I searched for the share of B replaced by Al that gave BP (zinc blende) a mean nearest-neighbour distance of 2.1656 Å within 0.0200 Å, calculating each setting with PET-OMAD-S in UPET 0.3.1. The calculations could only be run at 0, 25, 50, 75 and 100 %.

The starting point was 100 %, and the run there gave 2.3689 Å. The result from the first run, made at an end setting, was too high. Because no setting existed past that end, the search could only continue in one direction, and 75 % gave 2.1584 Å. With that run inside the tolerance, the search was complete after two runs.